## Which value of the pressure brings InP (zinc blende) to the wanted density

The question was what pressure brings the density of InP (zinc blende) to 5.13 g/cm³, give or take 0.02 g/cm³. I searched for the answer with PBEsol in VASP. Runs are possible only at 0, 1.5, 3 and 6 GPa.

I started at 0 GPa and got 4.77 g/cm³. The last result was too low, and since pressure raises the density, 1.5 GPa was the sensible next setting. That run gave 4.87 g/cm³.

Following a straight line through the last two results, I expected the target near 5.4 GPa. So I tried 6 GPa, the nearest setting, and got 5.14 g/cm³. This meets the target of 5.13 g/cm³ within the tolerance, and I ended the search after three runs.